# Finding a match for a given formation energy in crystals that contain calcium

This memo tracks a search over 9 crystals that contain calcium. Target formation energy: −0.450 eV/atom, within 0.080 eV/atom. Runs use PBE in VASP 6.6.1, one crystal at a time. The table lists the known mean atomic mass of each candidate.

| candidate | structure | mean atomic mass (u) |
|---|---|---|
| BaSrCaMgGe2O8 | P3m1 | 40.2 |
| CaZnPt2F12 | P-1 | 45.2 |
| CaSn2PbO6 | Amm2 | 58.1 |
| CaIrSi3 | I4mm | 63.3 |
| BaCaCl2F2 | R-3m | 47.7 |
| K2CaZrO4 | F-43m | 34.2 |
| CaOsTeO2 | P4/mmm | 78.0 |
| Ca3Ga7Ni2 | R-3m | 60.5 |
| CaZn2Sb2 | P-3m1 | 82.9 |

In earlier results for crystals that contain calcium, mean atomic mass and formation energy mostly rise together. A higher mean atomic mass points to a higher formation energy. The next candidate is picked on that basis. First candidate: CaOsTeO2. Its formation energy is −0.797 eV/atom. The value falls short. A crystal with a higher mean atomic mass should help. CaZn2Sb2, at 82.9 u, gives −0.446 eV/atom. That matches the target of −0.450 eV/atom. This is the crystal sought.